Using PBEsol in VASP 6.6.1, the cohesive energy is calculated for candidates from a set of 16 crystals that contain aluminium, one after another, until one reaches 5.803 eV/atom within 0.070 eV/atom. Before these calculations, the structures had been relaxed with r2SCAN.

The table lists each candidate together with its mean atomic mass, which is already known.

| candidate | structure | mean atomic mass (u) |
|---|---|---|
| LiAlTe2 | P3m1 | 72.3 |
| BeAl2SiP4 | I-42m | 26.9 |
| AlInBAs3 | Cm | 62.9 |
| Al6AsN5 | P31m | 25.6 |
| AlAs | wurtzite | 51.0 |
| AlAs | zinc blende | 51.0 |
| Al3InN4 | P-43m | 31.5 |
| AlAgO2 | R-3m | 41.7 |
| AlN | NiAs type | 20.5 |
| AlInBP3 | Cm | 40.9 |
| LiAlO2 | I-42d | 16.5 |
| InAlN2 | P-4m2 | 42.5 |
| AlAgS2 | P3m1 | 49.7 |
| AlSbO3 | R3m | 39.3 |
| AlP | zinc blende | 29.0 |
| AlBiO3 | R3c | 56.8 |

The choice is guided by earlier results for crystals that contain aluminium, in which a higher mean atomic mass was mostly accompanied by a lower cohesive energy. Starting with AlAs (wurtzite), the search obtains a cohesive energy of 4.045 eV/atom. The result lies below the target, so the search turns to LiAlO2, whose mean atomic mass of 16.5 u is lower. Its calculated value is 5.806 eV/atom. This crystal meets the target of 5.803 eV/atom within the tolerance, and the search ends after two runs.